Among crystals that contain carbon, a crystal with the wanted mean nearest-neighbour distance

This search covers 11 crystals that contain carbon and looks for a mean nearest-neighbour distance of 2.0747 Å within 0.0200 Å, using PET-OMat-S as implemented in UPET for one candidate after another.

The candidates and their known mean atomic mass are listed in the table below.

```
candidate   structure  mean atomic mass (u)
ZrSi4C5          P3m1                 26.36
ScTaC2       P6_3/mmc                 62.48
Y3TlC           Pm-3m                 96.62
TiTa3C4          P3m1                 79.85
TiNb3C2N2        P3m1                 47.33
Si3Ge3SnC         R3m                 54.11
Si3Ge3SnC        Amm2                 54.11
Si5Ge2SnC4       Pmm2                 37.70
NbAlC2         P6_3mc                 35.98
ZrHf4C5        I4/mmm                 86.52
GdC         rock salt                 84.63
```

Earlier results tell us that for crystals that contain carbon, the mean nearest-neighbour distance is mostly larger when the mean atomic mass is higher. That guides the choice here.

We begin with Si3Ge3SnC (Amm2) and obtain 2.2435 Å.

Too high. The next candidate is NbAlC2, with a lower mean atomic mass of 35.98 u, and it gives 2.0372 Å.

A straight line through the last two results puts the target at a mean atomic mass of about 39.28 u. Of the candidates left, Si5Ge2SnC4 comes nearest (37.70 u), and it gives 2.0667 Å.

That is within the tolerance, so this is the crystal we were looking for.